This search uses PBEsol in VASP to find out at which biaxial strain in the (001) plane the volume per atom of Si3GeO8 (Immm) comes to 8.361 Å³, within 0.020 Å³. For this, the options are -1.5, -0.75, 0, +0.75 and +1.5 %, with nothing outside that list.

Run one is at 0 % and comes out at 8.246 Å³. The value so far is too low. Since stretching a crystal usually gives it more volume, the next run uses +0.75 %, which gives 8.352 Å³. This result is within tolerance, and the search is done.